**Determination of the biaxial strain in the (001) plane at which FeP (Pnma) attains a specified density**

Calculations with PBEsol, carried out in the unnamed plane-wave code, were used to determine the biaxial strain in the (001) plane at which the density of FeP (Pnma) equals 6.51 g/cm³ within 0.02 g/cm³. Calculations are available only at the following settings: -2, -1, 0, +1 and +2 %.

A first calculation at 0 % gives 6.60 g/cm³. As stretching a crystal usually lowers its density, and the value obtained so far was too high, the search continued with +1 %. The result was 6.52 g/cm³. This value lies within the tolerance of the target, and the search stops after two runs.